# Search over share of Zn replaced by Cd for a target density in MgZn3O4 (Pm)

The aim here is to find the share of Zn replaced by Cd at which the density of MgZn3O4 (Pm) reaches 5.7 g/cm³ within 0.1 g/cm³, using r2SCAN calculations in GPAW. Runs are available at 0, 33.3, 66.7 and 100 % and at no other settings, which means the setting in question can only be one of these.

A first calculation at 0 % yields 5.0 g/cm³.

With the first run placed at an extreme setting and its result too low, the remaining choices all lay on one side of it. The search therefore continued with 66.7 %, and the result there was 5.7 g/cm³. That is close enough to 5.7 g/cm³ to fall within the tolerance, and no further runs were needed.